**Locating a target lattice parameter a for RuMoTe2Se2 (P2/m) by scanning the pressure**

At which pressure does RuMoTe2Se2 (P2/m) attain a lattice parameter a of 5.525 Å, within 0.003 Å? PBE calculations in GPAW address this. We considered exclusively the values 0, 1, 2 and 4 GPa.

We start at 0 GPa and obtain 5.545 Å.

Because pressure usually shortens the lattice parameters, a result that is too high points to 1 GPa as the next setting. This run gives 5.533 Å.

A straight line through the last two runs reaches the target near 1.7 GPa. The nearest available setting, 2 GPa, gives 5.519 Å.

Although the target of 5.525 Å falls between the results for 1 GPa and 2 GPa, neither neighbouring setting is within the tolerance. The nearest result, 5.519 Å, comes from 2 GPa. Interpolating linearly gives an estimate of about 1.6 GPa.